## Finding the pressure that gives Si3GeO8 (C2/m) the wanted density

The aim was to find the pressure at which Si3GeO8 (C2/m) has a density of 4.819 g/cm³, to within 0.005 g/cm³, using PBEsol calculations in VASP. The available runs are restricted to 0, 2, 4 and 6 GPa, and intermediate settings were not computed.

At 0 GPa, the starting point, the result is 4.786 g/cm³. So far the result is too low. Because pressure raises the density, the search continued with 2 GPa and obtained 4.820 g/cm³. That settles it: 2 GPa gives 4.820 g/cm³, which meets the target.